### Screening crystals of three elements for Debye temperature

Which of 8 crystals of three elements has a Debye temperature of 198 K, to within 10 K? The Debye temperature is obtained candidate by candidate from SevenNet-0 calculations in SevenNet 0.13.0.

The table below lists the mean nearest-neighbour distance of each candidate, taken from earlier calculations.

```
candidate,structure,mean nearest-neighbour distance (Å)
Co2Ru3Mo3,R32,2.4617
MgZnSe2,P4/mmm,2.7254
Ni2PdPt,C2/m,2.6143
VMnBi2,P-3m1,2.8598
CoPt3Si4,P2_1/m,2.3807
MgBeO2,P3m1,1.7437
Al2CuIr,P4/mmm,2.6153
AlInO3,R3c,1.9478
```

Earlier calculations on crystals of three elements indicate that mean nearest-neighbour distance and Debye temperature mostly move in opposite directions: a larger mean nearest-neighbour distance usually accompanies a lower Debye temperature. The candidates are chosen accordingly.

The initial calculation, for AlInO3, yields 558 K. This is too high, so a crystal with a larger mean nearest-neighbour distance is taken next: MgZnSe2, whose mean nearest-neighbour distance is 2.7254 Å. It gives 306 K. A result above the target calls for a crystal with a larger mean nearest-neighbour distance. The next candidate, VMnBi2 (2.8598 Å), gives 172 K. The search ended without a match. The results so far and the rule that guided the search place the wanted crystal at a mean nearest-neighbour distance between 2.7254 Å and 2.8598 Å, but none of the untried candidates lies in that range. The closest result was that of VMnBi2, at 172 K.